### A search over the pressure for a desired lattice parameter c in Y2Sc3AlN6 (C2/m)

Calculations with r2SCAN in the unnamed plane-wave code are used to find the pressure at which the lattice parameter c of Y2Sc3AlN6 (C2/m) matches 5.5828 Å, with a tolerance of 0.0060 Å. Runs were possible at 0, 5, 10 and 15 GPa only, and the discussion below is confined to these settings.

At 0 GPa, the initial calculation yields a value of 5.6281 Å. At 10 GPa, the calculation gives 5.5388 Å. This setting was selected because the preceding value was too high and because pressure usually shortens the lattice parameters. A linear estimate based on the last two runs places the target near 5.1 GPa. The closest setting that can be used is 5 GPa, and there the result is 5.5809 Å. The deviation from the target is within the tolerance. The search is accordingly complete after three runs.